Search among 10 crystals that contain zinc for an elastic constant C13 of 97.82 GPa within 3.00 GPa, calculating one candidate at a time with SevenNet-l3i5+D3(BJ) in SevenNet 0.13.0.

Earlier calculations give the formation energy of each candidate:

| candidate | structure | formation energy (eV/atom) |
|---|---|---|
| ZnHgSeS | R3m | -0.4254 |
| Zn4CdS5 | R3m | -0.8234 |
| MgZn3HgS5 | R3m | -0.8433 |
| MgZnSe2 | R3m | -0.9290 |
| ZnSnO2 | P4/nmm | -1.2043 |
| ZnAlTlO4 | R3m | -1.7291 |
| ZnSnO2 | I4mm | -1.2622 |
| ZnO | wurtzite | -1.4497 |
| ZnPbP2 | I-42d | 0.0818 |
| Zn2AlIn3O8 | R-3m | -1.8054 |

In earlier results for crystals that contain zinc, the elastic constant C13 is mostly lower when the formation energy is higher. This is used to pick candidates. Start with ZnSnO2 (I4mm). Its elastic constant C13 is 44.80 GPa. The value lies below the target, and a candidate with a lower formation energy is taken: ZnAlTlO4 (-1.7291 eV/atom), which gives 116.90 GPa. The last two results, joined by a straight line, reach the target at a formation energy of approximately -1.6055 eV/atom. The next candidate is therefore ZnO (-1.4497 eV/atom), giving 104.10 GPa. For the wanted crystal, the search rule and the results so far give a formation energy between -1.4497 eV/atom and -1.2622 eV/atom. All untried candidates lie outside this range, so the search ends without a match. ZnO came closest, at 104.10 GPa.